For AlGa2N3 (P3m1), we want a volume per atom of 10.98 Å³ (within 0.01 Å³) and ask which strain along [11-20] under uniaxial stress gives it. Calculations with LDA in VASP were used to find out. Our choice was restricted to the settings we could actually run, which were -1.5, 0, +1.5 and +3 %.

We started at 0 % and got 10.83 Å³. Since stretching a crystal usually gives it more volume and our value was too low, it made sense to try +1.5 % next. That run gave 10.90 Å³. A linear estimate based on the last two runs gives about +3.2 %. We ran +3 %, as close to that as possible, and obtained 10.98 Å³. This meets the target of 10.98 Å³ within the tolerance, which ends the search.